On the choice of biaxial strain in the (001) plane for a given density of Ti2PdIrSi4 (Pm)

Calculations with r2SCAN, performed in VASP 6.6.1, are used to determine the biaxial strain in the (001) plane at which the density of Ti2PdIrSi4 (Pm) equals 7.12 g/cm³ to within 0.01 g/cm³. Calculations are available only at the following settings: -3, -1.5, 0, +1.5 and +3 %.

Starting at 0 %, one obtains 7.24 g/cm³. So far the value is too high. It is known that stretching a crystal usually lowers its density. The search therefore moves to +1.5 %, and the result is 7.18 g/cm³.

According to a linear estimate based on the last two runs, the target should be met at about +3.0 %. At +3 %, the nearest setting that can be used, the result is 7.12 g/cm³. The target of 7.12 g/cm³ is thereby met within the tolerance, and the search stops here.